# Searching films that contain indium for a given surface energy

This section searches 14 films that contain indium for a surface energy of 0.485 J/m², with a tolerance of 0.040 J/m². We compute the surface energy of one candidate after another with MACE-MPA-0 in MACE 0.3.16.

Previous calculations provide the mean nearest-neighbour distance of all candidates, and the following table summarizes them.

| candidate | crystal structure | film | mean nearest-neighbour distance (Å) |
|---|---|---|---|
| GaIn2SbAs2(100) | Imm2 | 4.3 Å | 2.556 |
| InP(110) | zinc blende | 12.6 Å | 2.550 |
| In2TlP3(11-20) | P3m1 | 8.4 Å | 2.550 |
| Al2InP3(100) | Cmc2_1 | 12.0 Å | 2.385 |
| AlIn2As2P(010) | Cm | 4.2 Å | 2.435 |
| YInN2(110) | P4/mmm | 4.8 Å | 2.288 |
| ZnInNiBi(11-20) | P3m1 | 4.3 Å | 2.552 |
| MgGaInO4(11-20) | R3m | 6.7 Å | 1.972 |
| Li3In(110) | Fm-3m | 9.4 Å | 2.824 |
| Ga4InP5(11-20) | R3m | 3.9 Å | 2.335 |
| In2O3(001) | C2/m | 6.6 Å | 2.187 |
| Ga2InN3(010) | Imm2 | 20.0 Å | 1.974 |
| GaInN2(010) | Pmc2_1 | 17.7 Å | 2.009 |
| In2S3(10-11) | R-3c | 8.2 Å | 2.499 |

The choice of the next candidate follows a trend seen in earlier results for films that contain indium: a larger mean nearest-neighbour distance mostly comes with a lower surface energy.

A first calculation, for YInN2(110), returns 0.761 J/m². This result is too high, so we turn to a crystal with a larger mean nearest-neighbour distance: In2S3(10-11), whose mean nearest-neighbour distance is 2.499 Å. It gives -0.001 J/m². Drawing a straight line through the two latest results, we expect the target at a mean nearest-neighbour distance of roughly 2.364 Å. Al2InP3(100), with 2.385 Å, lies nearest among the rest. It yields 0.728 J/m². The last two results, joined by a straight line, point to a mean nearest-neighbour distance of about 2.423 Å. Of the candidates left, AlIn2As2P(010) (2.435 Å) comes closest, and its calculation returns 0.477 J/m². This is the crystal the search looks for, and the search ends after four runs.